We ask at which strain along [0001] under uniaxial stress the volume per atom of TaNbCN (P-6) reaches 11.860 Å³, within 0.010 Å³, and answer with PBE calculations in VASP. Runs are available at -2, -1, 0, +1 and +2 % and at no other setting.

The first run, at 0 %, gives 11.918 Å³. The value so far is too high. Since stretching a crystal usually gives it more volume, the search moves to -1 %, which gives 11.854 Å³. This is within the tolerance, so the search ends.